For ZnCd4Se2S3 (Imm2), the share of Cd replaced by Mg is sought at which the lattice parameter b equals 20.3522 Å within a tolerance of 0.0200 Å. The lattice parameter b is calculated with PBEsol using VASP. Calculations are available only at 0, 37.5, 50, 87.5 and 100 %.

A first calculation at 0 % yields 20.7767 Å. A value that is too high at the very edge of the range leaves only one direction open. Accordingly, 37.5 % is tried next, with a result of 20.6160 Å. On a linear estimate from the last two points, the target would be met at about 99 %. A run at 100 %, the nearest setting available, gives 20.3585 Å. The value is thus close enough to the target of 20.3522 Å, and the search concludes.

All runs are listed in the following table in the order of their execution.

```
share replaced (%),b (Å)
0,20.7767
37.5,20.6160
100,20.3585
```